The question is which biaxial strain in the (001) plane gives SnO2 (rutile) an in-plane stress of −3.969 GPa, within 0.800 GPa. It was answered by calculations with PBE in Quantum ESPRESSO. Calculations are available only at the following settings: -3, -1.5, +1.5 and +3 %.

Starting from −3 %, the first result is −8.757 GPa.

The value so far is too low. Since more stretching needs more tensile stress, the next setting to try is +1.5 %, which gives 3.671 GPa.

A straight-line estimate through the last two runs lands at about −1.3 %. Since −1.5 % is the nearest available setting, that was run next, giving −4.166 GPa.

This is within the tolerance of the target, so the search stops here after three runs.